# Finding the pressure that gives ZrGeO3 (I4/m) a chosen band gap

Using LDA in SIESTA, I searched for the pressure at which ZrGeO3 (I4/m) has a band gap of 1.82 eV, with a tolerance of 0.01 eV. The crystal structures had already been relaxed with rev-vdW-DF2 before these calculations were done. The calculations were limited to the settings 0, 0.5, 1 and 1.5 GPa. Any answer therefore refers to one of these values rather than to a point in between.

The first run, at 1.5 GPa, gives 1.62 eV. The first run used the setting at one end of the available range, and the value it gave was too low. This meant that only the settings on one side of it were left to try, so the next run used 0.5 GPa, which gave 1.75 eV. A linear estimate from the last two runs puts the target at roughly −0.04 GPa, so the next run was at 0 GPa, the closest setting available. It gives 1.82 eV. As this falls within the tolerance, no further runs were needed.

The runs are set out below in the order they were done.

| pressure (GPa) | band gap (eV) |
|---|---|
| 1.5 | 1.62 |
| 0.5 | 1.75 |
| 0 | 1.82 |